I wanted the share of In replaced by Pd at which In2Au (antifluorite) has a mean nearest-neighbour distance of 2.6680 Å, to within 0.0040 Å. To find it, I ran HSE06 in the unnamed plane-wave code. Runs are possible at 0, 12.5, 50, 87.5 and 100 % and at no other settings.

First run: 50 %, result 2.7336 Å. The value is above the target. To see which direction lowers it, I ran 87.5 % next and got 2.6679 Å. This meets the target of 2.6680 Å within the tolerance, and I stopped after two runs.